### The maximum zone-centre phonon frequency without LO shift of GaInAs2 (P-4m2) as a function of pressure

To pin down the pressure at which GaInAs2 (P-4m2) had a maximum zone-centre phonon frequency without LO shift of 245.90 cm⁻¹, within 1.00 cm⁻¹, a series of PET-MAD-S 1.6 runs was made in UPET. Only a fixed set of settings was available for the simulations: 0, 1.5, 3, 4.5 and 6 GPa.

At 3 GPa, the starting point, the result was 251.87 cm⁻¹. Too high, and with only one point the direction was unknown. A second run at 6 GPa gave 266.76 cm⁻¹.

A straight line through the last two runs reached the target at about 1.8 GPa. The nearest available setting was 1.5 GPa, which gave 245.38 cm⁻¹. That was close enough to 245.90 cm⁻¹, and the search ended after three runs.

The table below lists every run described above, in the order in which it was made.

| pressure (GPa) | max. phonon at Γ, no LO shift (cm⁻¹) |
|---|---|
| 3 | 251.87 |
| 6 | 266.76 |
| 1.5 | 245.38 |